### A wanted lattice parameter a among crystals of space group Pm-3n

Task: among 10 crystals of space group Pm-3n, find one with a lattice parameter a of 4.6976 Å, within 0.0200 Å. I compute one candidate at a time, using PET-OMAD-S in UPET. Each candidate with its known mean atomic mass:

```
candidate  mean atomic mass (u)
V3Ge                      56.36
Ta3Ge                    153.87
Cr3Si                     46.02
Re3Sn                    169.34
Nb3Au                    118.92
PtMo3                    120.73
V3Ir                      86.26
Nb3As                     88.41
Zr3Hg                    118.57
Nb3Ge                     87.84
```

Among crystals of space group Pm-3n, a higher mean atomic mass has mostly gone with a larger lattice parameter a in earlier results. This guides my choice.

I start with PtMo3. Its lattice parameter a comes out at 4.9553 Å. That is above the target. Next is Nb3Ge, with a lower mean atomic mass of 87.84 u. Result: 5.1073 Å. The result for Nb3Ge moved away from the target, against the rule of thumb. So the mean atomic mass is not all that counts. I continue. Because the result was too high, I looked for a lower mean atomic mass and chose Cr3Si at 46.02 u. I got 4.4654 Å. Linear estimate: the target lies near a mean atomic mass of 61.15 u. The closest remaining candidate is V3Ge (56.36 u), which gives 4.7025 Å. That is the crystal sought. I needed four runs to find it.